Calculations with PBE in VASP 6.6.1 were used to determine at which biaxial strain in the (001) plane the minimum direct gap of GaP (zinc blende) comes to 1.70 eV, within 0.01 eV. Runs are available at -3, -2, -1 and 0 % and at no other settings, which means the setting in question can only be one of these.

The search begins at 0 %, where the result is 1.59 eV. With the first run placed at an extreme setting and its result too low, the remaining choices all lay on one side of it. The search therefore continued with -1 %, and the result there was 1.65 eV. A linear estimate from the last two results places the target near -1.8 %. The closest setting available is -2 %, where the value is 1.70 eV. That is close enough to 1.70 eV to fall within the tolerance, and no further runs were needed.

For reference, the runs discussed so far are listed below in chronological order.

\begin{tabular}{lr}
\hline
strain (\%) & minimum direct gap (eV) \\
\hline
0 & 1.59 \\
-1 & 1.65 \\
-2 & 1.70 \\
\hline
\end{tabular}